At which strain along [001] under uniaxial stress does the mean nearest-neighbour distance of Ga3In3Sb5P (Pm) come to 2.6277 Å, within 0.0009 Å? We determine this with PET-MAD-S 1.6 in UPET 0.3.1. The available settings are 0, +0.8, +1.6 and +2.4 %, and no others.

The search begins at 0 %, where the result is 2.6256 Å. The value so far is too low. Since stretching a crystal usually moves its atoms apart, the next run moves to +0.8 %, which gives 2.6301 Å. The target of 2.6277 Å lies between the results for 0 % and +0.8 %, two neighbouring settings, but neither result falls within the tolerance. The closer of the two is 0 %, with 2.6256 Å. A straight line between both results reaches the target at about +0.37 %.